Among 8 films that contain indium, which one has a surface energy of 0.48 J/m², to within 0.03 J/m²? Candidates are calculated one after the other with PBE in VASP 6.6.1.

Earlier calculations provide the mean nearest-neighbour distance for every candidate, as summarised in the following table.

| candidate | crystal structure | film | mean nearest-neighbour distance (Å) |
|---|---|---|---|
| LaInO3(001) | Pnma | 8.7 Å | 2.199 |
| GaIn5As6(010) | Cm | 19.4 Å | 2.600 |
| InAlSb2(010) | Cm | 11.5 Å | 2.861 |
| InAg(100) | C2/m | 7.3 Å | 2.960 |
| Al2InP3(11-20) | P3m1 | 6.0 Å | 2.385 |
| In3AsP2(010) | Imm2 | 19.2 Å | 2.584 |
| In2Au(100) | P4/nmm | 7.1 Å | 2.884 |
| Sc4AlInN6(010) | Pmmn | 9.4 Å | 2.039 |

For films that contain indium, previous results indicate that the surface energy is mostly lower where the mean nearest-neighbour distance is larger. The next candidate is chosen on this basis.

1. The first calculation is carried out for Sc4AlInN6(010) and yields a surface energy of 2.36 J/m².
2. The value lies above the target. The search therefore moves to InAg(100), whose mean nearest-neighbour distance of 2.960 Å is larger, and obtains 0.46 J/m².

This is the crystal that was sought, and the search concludes here.